At which shear strain between [010] and [001] does the mean nearest-neighbour distance of Ge2Sn2Te3Se (Cm) reach 2.784 Å, within 0.001 Å? Calculations with r2SCAN in VASP 6.6.1 answer the question. Calculations are available only at 0, +1.5, +3 and +4.5 %.

Starting at 0 %, the result is 2.790 Å.
At the first setting, which lies at the edge of the range, the value was too high. The search continues on the only side left, with +3 %, and the result is 2.781 Å.
Drawing a straight line through the last two results puts the target near +2.0 %. The run is made at +1.5 %, the nearest available setting, and gives 2.784 Å.
The run at +1.5 % gives 2.784 Å, which meets the target of 2.784 Å. This ends the search after three runs.

For reference, the runs are summarized below in the order in which they were performed.

| strain (%) | mean nearest-neighbour distance (Å) |
|---|---|
| 0 | 2.790 |
| 3 | 2.781 |
| 1.5 | 2.784 |